This memo records a search for the share of La replaced by Y at which La3AlO6 (Cmc2_1) reaches a lattice parameter c of 5.33 Å, give or take 0.01 Å. All runs use PBEsol in VASP. Runs are available only at 0, 33.3, 66.7, 83.3 and 100 %.

At 33.3 % the result is 5.47 Å. Too high. A single run gives no direction, so I added a run at 66.7 % and got 5.43 Å. That step went the right way but not far enough, so I moved on to 100 %. It gives 5.33 Å. 100 % meets the target with 5.33 Å, so the search ends after three runs.